The question was at which pressure the volume per atom of SrCuPbO3 (Imm2) comes to 14.53 Å³, within 0.06 Å³. We answered it with PBE+D3 calculations in CP2K. Runs can be performed at 0, 2.5, 5 and 10 GPa, and at no other setting.

The initial run at 0 GPa resulted in 15.23 Å³. So far the result is too high. It is known that pressure lowers the volume per atom. The search therefore moves to 5 GPa. There the value is 14.53 Å³. This lies within the tolerance of the target value. No further runs are needed.